The aim is to find, among 12 films with (111) faces that contain nickel, a crystal whose maximum atomic spin moment is 3.52 μB to within 0.10 μB. Candidates are calculated one after another using PBEsol in Quantum ESPRESSO. The mean nearest-neighbour distance of each candidate is known from earlier calculations and is listed below.

| candidate | crystal structure | film | mean nearest-neighbour distance (Å) |
|---|---|---|---|
| MnNi3(111) | Cu3Au type | 4.0 Å | 2.42 |
| Fe2Ni3Pt3(111) | – | 8 Å, Pt at the surface | 2.45 |
| Fe2Co3Ni3(111) | – | 8 Å, Co at the surface | 2.43 |
| Ni3Cu2Au3(111) | – | 9 Å, Ni at the surface | 2.52 |
| FeNi3(111) | Cu3Au type | 8.1 Å | 2.42 |
| Mn2Co3Ni3(111) | – | 8 Å, Co at the surface | 2.46 |
| Mn2Ni3Pd3(111) | – | 8 Å, Pd at the surface | 2.47 |
| Ni2Au(111) | – | 7 Å, Ni at the surface | 2.59 |
| Ni2Rh3(111) | – | 11 Å, Ni at the surface | 2.55 |
| Ni2Au3(111) | – | 12 Å, Ni at the surface | 2.65 |
| Ti4V2Ni3(111) | – | 10 Å, V at the surface | 2.44 |
| V2Ni3Si4(111) | – | 9 Å, V at the surface | 2.31 |

Previous calculations on films with (111) faces that contain nickel show that a smaller maximum atomic spin moment is mostly found together with a larger mean nearest-neighbour distance. The next candidate is chosen with this in mind.

1. The first result, for Fe2Ni3Pt3(111), is 2.93 μB.
2. Since the value falls short of the target, the next candidate has a smaller mean nearest-neighbour distance. This is MnNi3(111) (2.42 Å), which yields 3.47 μB.

With this result inside the tolerance, the crystal is identified and the search stops.